# Looking through crystals that contain arsenic for a wanted band gap

Candidates: 9 crystals that contain arsenic. Wanted: a band gap of 0.76 eV, allowing 0.05 eV. Each is calculated in turn with PBEsol in Elk 10.4.9. All crystal structures had first been relaxed with r2SCAN.

Candidates with their known mean atomic mass:

\begin{tabular}{lrr}
\hline
candidate & structure & mean atomic mass (u) \\
\hline
B2AsP & P-4m2 & 31.9 \\
HfIrAs & half-Heusler & 148.5 \\
BAs & zinc blende & 42.9 \\
NaBeAs & P6\_3/mmc & 35.6 \\
TiIrAs & half-Heusler & 105.0 \\
ZrIrAs & half-Heusler & 119.5 \\
TaAs & P6\_3/mmc & 127.9 \\
Al3InAsP3 & Pmm2 & 45.5 \\
TlAs2 & P6/mmm & 118.1 \\
\hline
\end{tabular}

Past results for crystals that contain arsenic: where the mean atomic mass is higher, the band gap is mostly smaller. Choosing candidates on that basis.

For ZrIrAs, taken first, the calculated band gap is 0.31 eV. Too low, so next a crystal with a lower mean atomic mass: TiIrAs (mean atomic mass 105.0 u), which gives 0.74 eV. Match found: this is the crystal that was looked for. Search closed.